**A prescribed mean nearest-neighbour distance for LaI2 (single layer) and the biaxial strain in its plane required to reach it**

The biaxial strain in its plane at which the mean nearest-neighbour distance of LaI2 (single layer) attains 3.45 Å, to within 0.01 Å, is to be determined. For this purpose, calculations are carried out with r2SCAN using GPAW. The settings open to calculation are restricted to 0, +0.8, +1.6 and +3.2 %.

The search is begun at 0 %, where 3.39 Å is obtained. The value obtained so far is too low. Since stretching a crystal usually moves its atoms apart, the next run is made at +1.6 %, which gives 3.42 Å.

A straight line through the last two runs reaches the target at about +3.20 %. The nearest available setting is +3.2 %, which gives 3.45 Å. This is within the tolerance, and the search ends.

All runs described in the preceding paragraphs are collected in the following table, in the order in which they were performed.

| strain (%) | mean nearest-neighbour distance (Å) |
|---|---|
| 0 | 3.39 |
| 1.6 | 3.42 |
| 3.2 | 3.45 |